Here the search runs over 11 crystals of space group Pm that contain tin. The aim is a volume per atom of 16.50 Å³, within 0.50 Å³, and each candidate is calculated separately with SevenNet-l3i5 in SevenNet 0.13.0. The following table lists the known mean atomic mass of every candidate.

\begin{tabular}{lr}
\hline
candidate & mean atomic mass (u) \\
\hline
Si3GeSn2N8 & 36.2 \\
Cu2AgSn & 88.4 \\
Mg2Ge5SnO8 & 41.2 \\
Si4Ge11Sn & 64.4 \\
ZrHf2SnO8 & 57.9 \\
SiGe2Sn & 73.0 \\
MgCd3Sn2O8 & 51.9 \\
Mg2Ge3Sn3O8 & 46.9 \\
NiAg4PdSn2 & 104.3 \\
Si2Ge11Sn3 & 75.7 \\
ZrHfSn2O8 & 52.9 \\
\hline
\end{tabular}

For crystals of space group Pm that contain tin, previous results indicate that the mean atomic mass and the volume per atom tend to rise together, those with a higher mean atomic mass mostly having a larger volume per atom. We use this to pick candidates.

We begin with NiAg4PdSn2 and obtain 17.67 Å³. The result lies above the target. We therefore turn to a crystal with a lower mean atomic mass, namely Cu2AgSn (88.4 u), and obtain 16.23 Å³. The result meets the target of 16.50 Å³ within the tolerance, and this crystal is the one sought.